The task is to find which of 12 crystals of four elements has a Debye temperature of 405 K, within 10 K. We calculate the Debye temperature one candidate at a time with PET-OMat-S in UPET 0.3.1.

The mean atomic mass is known beforehand for each candidate:

| candidate | structure | mean atomic mass (u) |
|---|---|---|
| Hf5P2CN2 | Cm | 99 |
| LaTi2SbO6 | R3 | 45 |
| Ti3Mn3InP | Amm2 | 57 |
| AlGaInN3 | P6_3mc | 42 |
| Cd3PbSe2S2 | Pm | 96 |
| ZnIn2TeSe3 | Cm | 94 |
| In2B3Sb3As2 | Cm | 78 |
| TiSnP2N6 | Imm2 | 31 |
| MnFe3Ni3Pd | P4mm | 63 |
| K2Na2PCl | Pmn2_1 | 32 |
| Li3Fe3PtO8 | R-3m | 34 |
| ZrPdTe2S2 | P2/m | 86 |

The choice draws on earlier results for crystals of four elements: where the mean atomic mass is higher, the Debye temperature is mostly lower.

1. First, Ti3Mn3InP yields 392 K.
2. Too low. The next choice is LaTi2SbO6, with a lower mean atomic mass of 45 u, and it returns 398 K.

LaTi2SbO6 lands at 398 K, within tolerance, and ends the search after two runs.